Using r2SCAN+D4 in VASP, we calculate the formation energy of 14 crystals that contain magnesium one after the other until one reaches -1.01 eV/atom within 0.08 eV/atom.

The following table gives, for every candidate, the volume per atom known from earlier calculations.

```
candidate    structure  volume per atom (Å³)
Mg3H4O5          P-3m1                  8.07
MgTe          wurtzite                 33.35
MgCd2Te2Se          Cm                 32.03
MgZn3Te4          P3m1                 29.47
MgZn2Au3         P-3m1                 16.08
BaMg3O4          Pm-3m                 13.43
MgZn2GaInO6         Pm                 11.80
Mg2SbTe2      P6_3/mmc                 28.27
MgCdO2            P3m1                 13.94
Mg3ZnSi2         Pn-3m                 19.78
MgZn3S4           P3m1                 20.09
MgZn3Se4          P3m1                 23.36
Sr2MgTeO6       P4/mmm                 12.81
Mg2SbS2       P6_3/mmc                 24.44
```

For crystals that contain magnesium, previous results indicate that volume per atom and formation energy mostly rise together, so that a larger volume per atom points to a higher formation energy. This serves as a guide in the search.

The search starts with MgZn2GaInO6. Its formation energy is -2.03 eV/atom. This result is too low, so we turn to a crystal with a larger volume per atom: MgZn3Se4, whose volume per atom is 23.36 Å³. It gives -0.99 eV/atom. With this crystal the search reaches its goal. It takes two runs in all.